Which share of Cl replaced by I brings the density of NaCl (rock salt) to 3.42 g/cm³ within 0.06 g/cm³? SevenNet-0 runs in SevenNet decide it. Only 0, 33.3, 66.7, 83.3 and 100 % are available as settings.

Beginning at 66.7 %: 3.22 g/cm³. The result is too low. To find the direction, a run at 83.3 % follows: 3.44 g/cm³. That meets the target of 3.42 g/cm³ within tolerance after two runs. Search complete.